The task is to find which of 14 crystals of three elements has an isotopically pure lattice thermal conductivity at 300 K of 9 W/(m K), within 1 W/(m K). The isotopically pure lattice thermal conductivity at 300 K is calculated for one candidate at a time with r2SCAN in VASP.

The following table lists the mean atomic mass, already known, for each candidate.

| candidate | structure | mean atomic mass (u) |
|---|---|---|
| ZnHg3S4 | P-43m | 99.4 |
| MgCdTe2 | I-42d | 98.0 |
| HfGeO4 | I4_1/a | 52.5 |
| ZrHfO4 | I4_1/a | 55.6 |
| Ti2N2O | I4/mmm | 27.9 |
| Sr6ZrO8 | Fm-3m | 49.7 |
| Mg4ZnO5 | I4/mmm | 24.3 |
| In3BiP2 | I-4m2 | 102.6 |
| Sr2CaO3 | P-3m1 | 43.9 |
| CsCdP | P4/nmm | 92.1 |
| Al3InAs4 | I-42m | 61.9 |
| Ca2MgTe3 | P-3m1 | 81.2 |
| MgSiO3 | R3c | 20.1 |
| Sr2CaSe3 | P-3m1 | 75.4 |

Earlier results for crystals of three elements show that those with a higher mean atomic mass mostly have a lower isotopically pure lattice thermal conductivity at 300 K. This guides the choice of candidates. Starting with CsCdP, the calculated isotopically pure lattice thermal conductivity at 300 K is 2 W/(m K). Since the value falls short of the target, the search moves to a lower mean atomic mass and takes Al3InAs4 (61.9 u). Its result is 28 W/(m K). The last two results, taken on a straight line, reach the target at a mean atomic mass of approximately 84.0 u. The candidate closest to this value is Ca2MgTe3 (81.2 u), for which the result is 3 W/(m K). A linear estimate from the last two results puts the target near a mean atomic mass of 76.6 u. The nearest remaining candidate is Sr2CaSe3 (75.4 u), which yields 9 W/(m K). This meets the target within the tolerance, and the crystal sought is thus identified.